Runs at different values of the pressure were performed with PBEsol in VASP 6.6.1 in order to bring the volume per atom of AlAs (zinc blende) to 22.055 Å³, within 0.040 Å³. Runs can be carried out at 0, 1, 2 and 3 GPa and at no other settings.

The initial run is performed at 0 GPa and gives 22.920 Å³. Because pressure lowers the volume per atom, and the current value is too high, the search was moved to 2 GPa. There, 22.330 Å³ was obtained.

A straight line through the last two results reaches the target at about 2.9 GPa. The nearest available setting, 3 GPa, gives 22.062 Å³. This is within the tolerance of the target, 22.055 Å³, and the search was ended after three runs.